## The biaxial strain in the (0001) plane at which GaIn3Se3S (P3m1) reaches a target volume per atom

The aim here is to find the biaxial strain in the (0001) plane that gives GaIn3Se3S (P3m1) a volume per atom of 28.252 Å³ within 0.060 Å³. All calculations were done with vdW-DF-cx in SIESTA 5.4.2. Only -1.2, 0, +1.2 and +2.4 % can be used as settings.

A first run at 0 % results in 27.498 Å³.
I found the value to be too low. As stretching a crystal usually gives it more volume, the next setting to try was +1.2 %, and it gave 27.898 Å³.
A linear estimate from the last two points gives about +2.3 %, so I chose the nearest available setting, +2.4 %. This yields 28.228 Å³.
This run, at +2.4 % with 28.228 Å³, satisfies the target, and I stopped the search after three runs.